At which pressure does the lattice parameter c of LiZnB2 (P-6m2) come to 3.189 Å, within 0.002 Å? I tried to answer this with PBE calculations in CP2K. The settings available to me were limited to 0, 2, 4 and 6 GPa.

I began with 6 GPa, which gives 3.178 Å. So far the value was too low. It is well established that pressure usually shortens the lattice parameters, so the next setting to try was 2 GPa, and it gave 3.202 Å. Drawing a straight line through the last two results, I expect the target near 4.2 GPa. I ran the closest available setting, 4 GPa, and got 3.190 Å. That result lies within the tolerance, so three runs were all it took.